The task is to find the biaxial strain in the (001) plane at which the band gap of CeO2 (fluorite) reaches 1.992 eV, within 0.008 eV. Calculations with RPBE in PySCF 2.15.1 answer it. Before these calculations, the structures had been relaxed with PBEsol. Only -1, -0.5, 0, +0.5 and +1 % can be used. Other settings are not available for runs.

The first run is at 0 %. It gives 1.929 eV.

The value is too low. With only one run, the right direction is unclear. The second run, at +1 %, gives 1.808 eV.

The last two runs define a straight line. It meets the target near -0.52 %. The run is made at -0.5 %, the nearest setting, and gives 1.973 eV.

The last step closed part of the gap. Going further, to -1 %, gives 1.993 eV.

The result meets the target of 1.992 eV within the tolerance. The search stops after four runs.

This table repeats each run described above. The rows keep the original order.

| strain (%) | band gap (eV) |
|---|---|
| 0 | 1.929 |
| 1 | 1.808 |
| -0.5 | 1.973 |
| -1 | 1.993 |